Screening crystals of four elements by minimum direct gap

The task is to find which of 9 crystals of four elements comes to a minimum direct gap of 1.78 eV, allowing 0.10 eV. The candidates are calculated with r2SCAN in VASP 6.6.1, one at a time. The crystal structures used here had been relaxed beforehand with a different method, rev-vdW-DF2.

The following table gives the mean atomic mass of all candidates, which is known beforehand.

```
candidate           mean atomic mass (u)
MgZnSnO3 (P4mm)                    42.73
GeBi2Te2S2 (R3m)                  115.70
MgCdPb2O4 (P4mm)                   76.89
MgSnSeS (P-6m2)                    63.51
Ge4TeSeS2 (Pm)                     70.15
GeBi2Sb2Se7 (P3m1)                107.24
NbPb3PO8 (R3m)                     67.19
WMoTe3Se (P3m1)                   123.59
TaPb3PO8 (R3m)                     73.96
```

Among crystals of four elements, the minimum direct gap has mostly been found to decrease as the mean atomic mass becomes higher in earlier results, so this helped decide which candidate to try next.

TaPb3PO8 is calculated first, with a result of 3.33 eV.

Since the result is above the target, a crystal with a higher mean atomic mass is chosen next. This is GeBi2Sb2Se7, whose mean atomic mass is 107.24 u, and it gives 0.29 eV.

The value is too low. The next choice is therefore MgCdPb2O4, which has a lower mean atomic mass of 76.89 u, and its result is 1.76 eV.

Since this lies within the tolerance, this crystal is the one being searched for.